Calculations with HSE06 in the unnamed plane-wave code were run to find the biaxial strain in the (001) plane that brought the band gap of Cs2Sn2Br3Cl3 (Pmm2) to 1.223 eV within 0.030 eV. The geometries used were taken from prior relaxations with r2SCAN. Runs were restricted to -2.4, -1.2, 0, +1.2 and +2.4 %.

The starting point was 0 %. The result was 1.382 eV.

This was too high. With only one run, the direction was not yet known, so a second run was made at +2.4 %. It gave 1.584 eV.

A straight-line estimate through the last two results gave roughly -1.9 %. Rounded to the nearest available setting, -2.4 %, this yielded 1.054 eV.

A linear estimate from the last two results put the target at about -0.9 %. The run was made at -1.2 %, the closest setting, and gave 1.243 eV.

This satisfied the target value, 1.223 eV, within the tolerance. The search was stopped after four runs.